**Finding the pressure at which Na2Li2TeSe3 (P3m1) reaches a given mean nearest-neighbour distance**

We want to find the pressure that brings the mean nearest-neighbour distance of Na2Li2TeSe3 (P3m1) to 2.729 Å, with a tolerance of 0.001 Å, using PBE calculations in Quantum ESPRESSO 7.5. In this exercise the calculations can be carried out only at the settings 0, 0.5, 1 and 1.5 GPa, so the answer must be chosen from among these values.

Starting at 0 GPa, we find 2.748 Å. At this stage the value is too high. It is known that pressure usually brings the atoms closer together, and so the setting 1 GPa should bring the value closer to the target. The run gives 2.729 Å. The run at 1 GPa gives 2.729 Å, which is close enough to 2.729 Å, so the search ends after two runs.